# Screening of films that contain zinc for a target ionisation energy

Which of 14 films that contain zinc has an ionisation energy of 6.039 eV within 0.050 eV? To answer this, candidates were calculated one after another using PBE as implemented in GPAW. For reference, the values of mean nearest-neighbour distance obtained in earlier calculations are summarised below for all candidates.

```
candidate	crystal structure	film	mean nearest-neighbour distance (Å)
ZnGeAsP(11-20)	R3m	4.0 Å	2.34
MgZn3O4(10-10)	–	11 Å, Mg at the surface	1.95
ZnAs(010)	Pbca	11.0 Å	2.48
Zn3SO2(100)	Imm2	6.9 Å	1.99
ZnSiN2(11-20)	P3m1	4.6 Å	1.77
ZnCdO2(11-20)	P3m1	6.9 Å	1.99
ZnHg2Te3(010)	Imm2	13.7 Å	2.73
ZnWO4(001)	P2/c	7.5 Å	1.84
ZnGeP2(110)	I-42d	7.8 Å	2.32
ZnGeAs2(110)	I-42d	10.2 Å	2.45
CdZnS2(11-20)	R3m	8.0 Å	2.36
ZnSnAsP(010)	Cc	12.3 Å	2.45
Zn2TeSe(11-20)	–	8 Å, Te at the surface	2.49
ZnSiAsP(11-20)	R3m	3.9 Å	2.26
```

Among films that contain zinc, a larger mean nearest-neighbour distance has in earlier results mostly gone with a lower ionisation energy. The selection of candidates was guided accordingly.

For ZnAs(010), taken first, the result is 4.731 eV. Since the result is too low, a candidate with a smaller mean nearest-neighbour distance was selected, namely Zn3SO2(100) (1.99 Å), which gives 6.075 eV. This is the crystal sought, identified after two runs.